**Screening films that contain sulfur by electron affinity**

The search asks which of 11 films that contain sulfur has an electron affinity of 4.0 eV, within 0.1 eV. The electron affinity is calculated with HSE06@PBE in GPAW 26.7.0, one candidate at a time. The crystal structures used here had already been relaxed with PBE before these calculations were run. The following table lists the candidates together with their band gap, which earlier calculations had already provided.

```
candidate,crystal structure,film,band gap (eV)
Ge2TeS(010),Cm,8.1 Å,1.5
InAgS2(110),I-42d,8.4 Å,2.1
RbLuSO(11-20),R3m,5.5 Å,3.0
Rb2S(111),–,"9 Å, Rb at the surface",2.6
Zn3Se2S(11-20),P3m1,8.0 Å,3.0
NaS(11-20),P6_3/mmc,11.3 Å,2.2
Ga2S3(11-20),R-3c,9.3 Å,1.5
CsGaS2(001),C2/c,16.6 Å,3.7
Pb2TeS(110),P4/mmm,9.5 Å,0.6
ZrHfSO3(010),–,"10 Å, S at the surface",3.7
Zn2Cd2Hg2Te3S3(010),–,"9 Å, S at the surface",1.2
```

Among films that contain sulfur, earlier results indicate that a larger band gap mostly goes with a smaller electron affinity, so the search was steered by the band gap of each candidate.

A first calculation, for Zn3Se2S(11-20), returns 3.6 eV. The result is too low. A crystal with a smaller band gap is chosen next, namely Rb2S(111), with 2.6 eV, and the calculation gives 1.0 eV. The result for Rb2S(111) moved away from the target, against the rule of thumb, which shows that the band gap is not all that matters. The search continues from here. To bring the value up, the search turns to Pb2TeS(110), which has a smaller band gap of 0.6 eV. Its result is 4.0 eV. This crystal is therefore the one the search was looking for, found after three runs.